The share of S replaced by Te at which the formation energy of Cu2SeS (P3m1) reaches -0.104 eV/atom, within 0.005 eV/atom, was determined from PBEsol calculations performed with GPAW. Runs can be performed only at the settings 0, 33.3, 66.7 and 100 %, and no intermediate values are accessible.

A first run at 0 % gave -0.151 eV/atom. The first run was performed at an end of the range of settings and fell short of the target. The remaining candidates therefore lay on one side only, and the calculation was repeated with 66.7 %, giving -0.082 eV/atom. A linear estimate based on the last two results places the target near 45 %. The closest available setting is 33.3 %, at which -0.104 eV/atom was obtained. This result agrees with the target within the tolerance, so that no further runs were required.